# Looking for the biaxial strain in the (001) plane that gives CdSb (Pbca) the wanted volume per atom

We want the volume per atom of CdSb (Pbca) at 27.343 Å³, within 0.050 Å³, and need the biaxial strain in the (001) plane that gets us there. Method: LDA, program: VASP 6.6.1. The available settings are limited to -1.5, -0.75, 0, +0.75 and +1.5 %, and the answer must be sought among these.

Starting point 0 %, result 27.581 Å³. The value so far is too high. Since stretching a crystal usually gives it more volume, the next run uses -0.75 %, which gives 27.347 Å³. This falls within the tolerance of the target, and the search ends after two runs.